Which crystal has a band gap of 1.0 eV, within 0.1 eV? There are 8 crystals of space group R3m to choose from. We calculate the band gap for one at a time, with LDA in the unnamed plane-wave code. Each candidate's volume per atom is known from earlier calculations and is shown in the table.

| candidate | volume per atom (Å³) |
|---|---|
| InGaZnO4 | 11.3 |
| AlOs | 13.5 |
| HgCdSe2 | 27.5 |
| BaTiO3 | 12.3 |
| GaInAs2 | 24.7 |
| C3N4 | 8.5 |
| MoS2 | 16.9 |
| BN | 8.7 |

Among crystals of space group R3m, a larger volume per atom mostly goes with a smaller band gap. This is known from earlier results, and it guides our choice.

First we calculate AlOs. This gives 0.0 eV.

The result lies below the target. So we turn to C3N4, which has a smaller volume per atom of 8.5 Å³. Its value is 1.0 eV.

Done. C3N4 gives 1.0 eV, which meets the target of 1.0 eV.